The task is to find, among 9 crystals of space group P-43m, one with a band gap within 0.10 eV of 1.09 eV. Each candidate requires a separate PBE calculation in VASP 6.6.1. Values of formation energy for the candidates, from earlier calculations:

| candidate | formation energy (eV/atom) |
|---|---|
| GaCuSi | 0.0915 |
| LiZnN | -0.2100 |
| Cd4Ag3AuSb4 | -0.0236 |
| Si3As4 | -0.0146 |
| Na5Li3O4 | -1.3462 |
| Cd4Cu4AsP3 | 0.0830 |
| CdHg3Se4 | -0.3051 |
| Hf3SiO8 | -3.3105 |
| Zn4S3O | -0.8935 |

For crystals of space group P-43m, earlier results indicate that the band gap is mostly smaller where the formation energy is higher. The search uses this as a guide.

The first run, on Cd4Ag3AuSb4, yields 0.00 eV. Too low. Next: Zn4S3O, with a lower formation energy (-0.8935 eV/atom). Result: 1.06 eV. The tolerance is met, and this crystal is the one looked for. The search took two runs.